### A screen of crystals of space group Imm2 by band gap

Using G0W0@PBE in VASP 6.6.1, we calculate the band gap of 10 crystals of space group Imm2 one by one until one reaches 2.130 eV, within 0.200 eV. Before these calculations, the structures had been relaxed with another method, PBEsol. The table below lists each candidate with its mean atomic mass, which is known in advance.

| candidate | mean atomic mass (u) |
|---|---|
| Ga3Sb2P | 80.61 |
| Ga2InAsP2 | 65.19 |
| NaNO2 | 17.25 |
| AgNO2 | 38.47 |
| Mg2Hg3Se5 | 104.52 |
| LiNO2 | 13.24 |
| Al2GaSb2As | 73.69 |
| KNO2 | 21.28 |
| YScInN3 | 48.45 |
| AlIn2AsP2 | 65.58 |

To choose among the candidates, we use what earlier results for crystals of space group Imm2 show: a higher mean atomic mass mostly comes with a smaller band gap. First calculated is KNO2, and the result is 6.829 eV. The value is too high. A higher mean atomic mass should help, so Ga3Sb2P (80.61 u) is next. Its result is 0.805 eV. Joining the last two results by a straight line, the target falls at a mean atomic mass of roughly 67.56 u. Among those left, AlIn2AsP2 with 65.58 u is nearest, and its result is 1.754 eV. A straight line through the last two results puts the target at a mean atomic mass of about 59.63 u. Of the candidates left, Ga2InAsP2 comes nearest (65.19 u), and it gives 1.486 eV. With Ga2InAsP2 the value moved away from the target. The mean atomic mass is a useful guide but not a complete one, so we continue. Since the result lies below the target, we turn to a crystal with a lower mean atomic mass. This is YScInN3, at 48.45 u, and it gives 2.022 eV. This crystal meets the target of 2.130 eV, and the search stops after five runs.